The aim was to find the share of Ti replaced by Hf at which the band gap of Ba2SrTi3O9 (Cmmm) reached 4.17 eV, within 0.10 eV. This was determined by calculations with r2SCAN in GPAW 26.7.0. No settings other than 0, 33.3, 66.7 and 100 % could be used for the runs.

A first calculation was carried out at 66.7 % and gave 2.96 eV.

This was lower than the target. A single result did not show in which direction to move, so the calculation was repeated at 100 %, which gave 4.20 eV.

This value satisfied the tolerance set for the target, and the search finished after two runs in total.